**Finding the biaxial strain in its plane that gives Li4I2O (single layer) the wanted film height**

This part looks for the biaxial strain in its plane that gives Li4I2O (single layer) a film height of 4.662 Å, within 0.007 Å. All runs use PBEsol in VASP. Calculations are only available at the following settings: 0, +0.75, +1.5 and +2.25 %.

At 0 %, the first run gives 4.744 Å.

A first run at the outermost setting gave a value that was too high. The only way to go from there is toward the other end, so we tried +1.5 % next and got 4.675 Å.

The last step helped but did not go far enough, so we move on to +2.25 %. The result there is 4.641 Å.

This one does not resolve. The target, 4.662 Å, falls between the results for the neighbouring settings +1.5 % and +2.25 %, and both are outside the tolerance. +1.5 % is the closer of the two, giving 4.675 Å. A straight-line estimate places the target at about +1.79 %.